The aim was to find, among 11 films that contain niobium, a crystal whose work function is 4.50 eV to within 0.09 eV. Each candidate was calculated separately using r2SCAN in the unnamed plane-wave code. The table below gives the mean nearest-neighbour distance of the candidates, taken from earlier calculations.

| candidate | crystal structure | film | mean nearest-neighbour distance (Å) |
|---|---|---|---|
| Nb8In(110) | I4/mmm | 13.9 Å | 2.799 |
| ZrTiNbN3(010) | Imm2 | 8.8 Å | 2.142 |
| Nb8Au(100) | I4/mmm | 9.7 Å | 2.752 |
| Nb7Ru(100) | I4/mmm | 4.6 Å | 2.646 |
| Ta2NbW5(100) | I4/mmm | 11.3 Å | 2.732 |
| HfTiNbN3(010) | Imm2 | 4.4 Å | 2.145 |
| NbN(11-20) | NiAs type | 8.9 Å | 2.118 |
| NbPS(001) | Immm | 18.0 Å | 2.467 |
| NbW2CN2(100) | C2 | 12.1 Å | 2.125 |
| NbW8(100) | I4/mmm | 14.3 Å | 2.686 |
| Nb3Si3SnAs2(100) | – | 10 Å, Sn at the surface | 2.590 |

The choice of the next candidate is guided by earlier results for films that contain niobium, in which a larger mean nearest-neighbour distance mostly coincided with a larger work function. The calculation for HfTiNbN3(010), the first candidate, gives 2.63 eV. Too low, so Nb8Au(100) was next, as its mean nearest-neighbour distance of 2.752 Å is larger. The result was 3.79 eV. The value is too low. Moving to a larger mean nearest-neighbour distance, the next candidate was Nb8In(110), with 2.799 Å, and it gave 4.51 eV. The result agrees with 4.50 eV, which identifies this crystal as the one sought.